**Dependence of the volume per atom of TaWMo2Se8 (Cm) on the strain along [010] under uniaxial stress**

This section determines the strain along [010] under uniaxial stress that brings the volume per atom of TaWMo2Se8 (Cm) to 20.37 Å³, to within 0.01 Å³, using PBE+D3(BJ) as implemented in VASP 6.6.1. Calculations are available only at the settings 0, +0.75, +1.5 and +2.25 %.

Starting at 0 %, the calculation produces 20.09 Å³. At this stage the value was too low. It is known that stretching a crystal usually gives it more volume. The search therefore turned to +0.75 %, and the result was 20.18 Å³. From the last two runs, a linear estimate puts the target at roughly +2.33 %. At +2.25 %, the nearest setting available, the result is 20.37 Å³. That result is within the tolerance, and the search is complete after three runs.